Matching a set value of formation energy in a screen of crystals of space group Amm2

It was to be determined which of 8 crystals of space group Amm2 has a formation energy of −0.7153 eV/atom within 0.0700 eV/atom. Candidates were calculated one after the other using CP2K at the PBE level. The mean atomic mass, already known for each candidate, is listed in the following table.

```
candidate     mean atomic mass (u)
Ni2Pd2Pt2Si3                    89
CaTaNb2O6                       50
Zr2VCo3Si3                      55
CaVSeO2                         40
Sc3CdAg2Sn3                     91
K6SbPTe8                        88
Sr2TiPbO6                       53
CsHf2AlS5O                      69
```

For crystals of space group Amm2, it was found earlier that the formation energy is mostly higher where the mean atomic mass is higher. This trend is used in selecting candidates. The search was started with Sr2TiPbO6. Its formation energy was found to be −2.3362 eV/atom. A result below the target was obtained, so Sc3CdAg2Sn3 was selected, having a higher mean atomic mass of 91 u. The calculation gave −0.3862 eV/atom. Drawing a straight line through the previous two results pointed to a mean atomic mass of about 85 u. Among those left, K6SbPTe8 (88 u) was closest. Its result was −0.6461 eV/atom. The target of −0.7153 eV/atom is thus met within the tolerance, and the search is concluded after three runs.